### Target volume per atom of Si5GeN8 (Pm): scan in strain along [010] under uniaxial stress

Calculations with tblite 0.8.0 at the GFN1-xTB level are used to find the strain along [010] under uniaxial stress at which Si5GeN8 (Pm) has a volume per atom of 11.42 Å³ ± 0.02 Å³. The data set contains runs at -3, -1.5, 0, +1.5 and +3 % and at no other settings.

Starting value: 11.56 Å³ at 0 %.

−1.5 % is chosen next. The value so far is too high, and stretching a crystal usually gives it more volume. The run with −1.5 % gives 11.47 Å³.

A straight line through the last two runs reaches the target at about −2.3 %. The nearest available setting is −3 %, which gives 11.38 Å³.

Between −3 % and −1.5 %, which are neighbours in the set of settings, the result crosses 11.42 Å³ without coming within the tolerance. Closest: −3 %, 11.38 Å³. Estimated position of 11.42 Å³ by linear interpolation: about −2.3 %.